Screening crystals of space group Pnma for a target mean nearest-neighbour distance

In this example we search 16 crystals of space group Pnma for one with a mean nearest-neighbour distance of 3.27 Å, within 0.06 Å. Each candidate's mean nearest-neighbour distance is calculated in turn with PBEsol in GPAW.

The table below lists the mean atomic mass of each candidate, which is already known.

```
candidate	mean atomic mass (u)
HfSnS3	78.7
TiCoSi	45.0
AlInTe2	99.3
ZrTe	109.4
FeB2	25.8
Ca3Au	79.3
ZrSi	59.7
Li2S	15.3
MgTiO3	24.0
Ca2In	65.0
CrCoO4	29.2
TlPbCl3	103.6
Ca3AsN	41.8
YNi	73.8
HfSi	103.3
CsPbI3	144.2
```

Among crystals of space group Pnma, a higher mean atomic mass has mostly gone with a larger mean nearest-neighbour distance in earlier results, and this helps us decide what to try next.

We begin with ZrTe, which gives a mean nearest-neighbour distance of 2.85 Å. The result is below the target, so the next candidate should have a higher mean atomic mass. We choose CsPbI3, with 144.2 u, and get 3.29 Å. The result is near enough to 3.27 Å, and this crystal is the one we wanted.